Li2Pt3B (P4_332): finding the thickness of a film with (001) faces that gives the wanted surface energy

Goal: a surface energy of 1.647 J/m² for Li2Pt3B (P4_332), within 0.004 J/m², by adjusting the thickness of a film with (001) faces. Calculations: PBEsol, VASP. The only settings available for runs are 5.1, 6.8, 8.4 and 10.1 Å.

Starting at 5.1 Å, I get 1.726 J/m². Since the starting setting was already an extreme one and the result was too high, I could only move in one direction. The next run, with 8.4 Å, gives 1.666 J/m². That step went the right way but not far enough, so I went further, to 10.1 Å. It gives 1.646 J/m². This meets the target of 1.647 J/m² within the tolerance, and I stopped after three runs.

For reference, I have collected all of these runs below in the order I ran them.

```
thickness (Å),surface energy (J/m²)
5.1,1.726
8.4,1.666
10.1,1.646
```